To find the share of Ba replaced by Sr at which BaS (rock salt) has a lattice parameter a of 6.2730 Å, within 0.0200 Å, a series of PET-OMAD-S calculations was run in UPET 0.3.1. Only the settings 0, 25, 75 and 100 % were available for the runs.

A first calculation at 0 % returns 6.3456 Å. The opening run sat at one end of the available settings, and the value it produced was too high. The remaining candidates all lie on one side, so 75 % comes next. Its result is 6.0812 Å. A straight line through the last two runs reaches the target at about 21 %. The nearest available setting is 25 %, which gives 6.2640 Å. The value is close enough to the target, and the search ends after three runs.

The runs discussed above are summarized below, listed in the sequence in which they were made.

| share replaced (%) | a (Å) |
|---|---|
| 0 | 6.3456 |
| 75 | 6.0812 |
| 25 | 6.2640 |